The aim is a density of 5.9 g/cm³, within 0.2 g/cm³, among 8 crystals that contain zinc. Each candidate gets its own PBE calculation in GPAW 26.7.0. Already available for every candidate is the mean atomic mass, listed here.

```
candidate	structure	mean atomic mass (u)
Zn2SiGeAs4	I-4	66
Zn2GeAsP	P4mm	62
ZnAg2	I4/mmm	94
MgZnF4	I4_1/amd	28
ZnGeP2	Pna2_1	50
ZnTl2I4	P2_1	140
Zn4GaAuOs2	R-3m	114
MnZn4S5	P3m1	48
```

Within crystals that contain zinc, earlier results mostly pair a higher mean atomic mass with a higher density. The selection follows this.

Zn2SiGeAs4 is calculated first and gives 4.8 g/cm³. The result lies below the target, so the search moves to a higher mean atomic mass. Zn4GaAuOs2, at 114 u, gives 12.9 g/cm³. Above target, so the next pick is ZnAg2, whose mean atomic mass, 94 u, is lower. Result: 9.3 g/cm³. All three runs are done, and the search stops without a crystal that meets the target of 5.9 g/cm³. By the rule we followed and the values in hand, the mean atomic mass should lie between 66 u and 94 u. Among the candidates not yet tried, none lies there. Best so far: Zn2SiGeAs4, with 4.8 g/cm³.